The aim was to find the strain along [0001] under uniaxial stress at which the band gap of AlGa2In3N6 (P31m) reached 1.427 eV, within 0.030 eV. This was determined by calculations with mBJ in VASP. These calculations were performed on structures relaxed in advance with PBEsol. Only the settings -3, -1.5, 0, +1.5 and +3 % were accessible to the calculations.

A first calculation was carried out at 0 % and gave 1.619 eV. This was higher than the target. A single result did not show in which direction to move, so the calculation was repeated at -1.5 %, which gave 1.717 eV. A straight line through the last two results reached the target at about +2.9 %. The nearest available setting was +3 %, which gave 1.376 eV. The results at 0 % and +3 % bracketed the target. A run at +1.5 %, which lay between them, gave 1.505 eV. The search ended without a setting inside the tolerance. Results at the adjacent settings +1.5 % and +3 % bracketed the target of 1.427 eV, with +3 % the closer at 1.376 eV. Interpolating linearly, the target would have been reached at roughly +2.4 %.